We look among 8 sheets that contain germanium for one with an electron affinity of 4.80 eV, within 0.05 eV. The electron affinity is calculated with LDA in SIESTA 5.4.2, one candidate after another. The geometries entering these calculations come from an earlier relaxation with PBE+D3(BJ). We begin from the band gap of the candidates, taken from earlier calculations and given in the table that follows.

| candidate | form | band gap (eV) |
|---|---|---|
| SiGe5P6 | 2 layers | 0.72 |
| GaGeTe | 2 layers | 0.43 |
| GePbAs2 | 2 layers | 0.15 |
| SiGe2P3 | 2 layers | 0.80 |
| GeSn3Se7S | single layer | 0.44 |
| CrGeTe3 | single layer | 0.19 |
| GeSn2Se6 | 2 layers | 0.31 |
| GeP | single layer | 1.62 |

For sheets that contain germanium, earlier results indicate that the electron affinity is mostly smaller where the band gap is larger. The choice of candidates follows this trend. We begin with SiGe5P6, whose electron affinity comes out at 4.38 eV. This is too low, so the next candidate should have a smaller band gap. We take GaGeTe, with a band gap of 0.43 eV, and obtain 4.31 eV. With GaGeTe the value moves away from the target, which shows that the band gap is not the only factor. We carry on with the search. To raise the value, the next candidate is CrGeTe3, with a smaller band gap, namely 0.19 eV. Its result is 4.82 eV. This is close enough to the target of 4.80 eV, so this is the crystal we set out to find.